**Co2NiPdPt2 (C2/m): adjusting pressure to reach a set density**

The density of Co2NiPdPt2 (C2/m) should come to 14.05 g/cm³, within 0.02 g/cm³. The pressure that achieves this is sought with SevenNet-0 in SevenNet. Runs are possible only at 0, 1.5, 3 and 6 GPa.

The first run, at 0 GPa, gives 13.85 g/cm³. So far the result is too low, and pressure raises the density. That points to 3 GPa, which gives 14.05 g/cm³. Close enough to 14.05 g/cm³. The search stops after two runs.